### Ta3SnS6 (P6_3/mcm): volume per atom controlled by biaxial strain in the (0001) plane

Which biaxial strain in the (0001) plane gives Ta3SnS6 (P6_3/mcm) a volume per atom of 21.020 Å³, to within 0.020 Å³? CHGNet 0.3.0 runs in the chgnet package settle this. The accessible settings are limited to -3, -2, -1 and 0 %.

Starting at 0 %, the result is 21.339 Å³.

So far the value is too high, and stretching a crystal usually gives it more volume. Hence the next run uses −2 %. Result: 21.017 Å³.

The result is close enough to 21.020 Å³, and the search is complete after two runs.